To find the strain along [0001] under uniaxial stress at which NaNbSeS (P-6m2) attains a minimum direct gap of 0.941 eV, within 0.004 eV, we performed a series of PBE+rVV10L calculations with VASP 6.6.1. The structures entering the calculations were taken from an earlier relaxation with LDA. Since runs are possible only at -2.25, -1.5, -0.75 and 0 %, the answer is restricted to these values.

An initial calculation at -2.25 % yields 0.855 eV. The opening run used an extreme setting and fell short of the target. This left settings on only one side to test, so -1.5 % was tried next and yielded 0.882 eV. Drawing a straight line through the last two points suggests that the target is reached at roughly +0.14 %. At the nearest available setting, 0 %, the calculation yields 0.942 eV. The result is thus within the tolerance, and the search concluded after three runs in total.